Identification of a crystal with a specified mean nearest-neighbour distance among crystals that contain gold

Calculations with PBEsol in VASP 6.6.1 were run one candidate at a time to find which of 12 crystals that contain gold gives a mean nearest-neighbour distance of 2.826 Å within 0.010 Å.

The mean atomic mass of each candidate was already known and is listed below.

```
candidate             mean atomic mass (u)
AlAuO3 (C2/c)                         54.4
Ta3Au (Fm-3m)                        185.0
CaAuP (half-Heusler)                  89.3
In8Cu5Au3 (P-3m1)                    114.2
AgAuSb3 (C2)                         134.0
ScZn2Au (Heusler)                     93.2
AuPb2 (I4/mcm)                       203.8
AuIrGe2 (Pmn2_1)                     133.6
FeAuSe2 (Amm2)                       102.7
Mn2Au2SbAs (P4mm)                    116.7
Ni2AuPb (Heusler)                    130.4
InCuAuBi (P3m1)                      146.1
```

For crystals that contain gold, earlier results indicated that the mean nearest-neighbour distance was mostly larger where the mean atomic mass was higher. The search made use of this. A first calculation for FeAuSe2 returned 2.450 Å. Since the value fell short of the target, InCuAuBi was chosen for its higher mean atomic mass of 146.1 u. The result was 2.678 Å. A linear estimate from the last two results placed the target near a mean atomic mass of 174.3 u. The closest remaining candidate, Ta3Au at 185.0 u, returned 2.825 Å. The requirement was met, and no further crystals were examined.